Among 10 crystals that contain yttrium, we want one with an elastic constant C44 of 127 GPa, accepting a deviation of up to 4 GPa. The candidates are run one by one with PET-OMat-S in UPET 0.3.1.

Earlier calculations already give the formation energy for every candidate. These values are collected here.

```
candidate           formation energy (eV/atom)
YPt2 (cubic Laves)                       -1.11
YScN2 (I4_1/amd)                         -1.82
Y2Sc2GaN5 (R3m)                          -1.44
YSc2AlN4 (I4/mmm)                        -1.58
YGaN2 (P-6m2)                            -0.77
LaYGe4 (P6/mmm)                          -0.58
Y3InN4 (P4/mmm)                          -1.27
YSc4InN6 (P4mm)                          -1.53
YGaN2 (R3m)                              -0.83
YSc2N3 (P-3m1)                           -1.86
```

A useful guide comes from earlier results for crystals that contain yttrium: where the formation energy is higher, the elastic constant C44 is mostly lower.

A first run for Y3InN4 yields 103 GPa. The target lies higher, so we went to a crystal with a lower formation energy: YSc4InN6, at -1.53 eV/atom, which gives 125 GPa. We stop with YSc4InN6, whose result of 125 GPa is close enough to 127 GPa. It took two runs.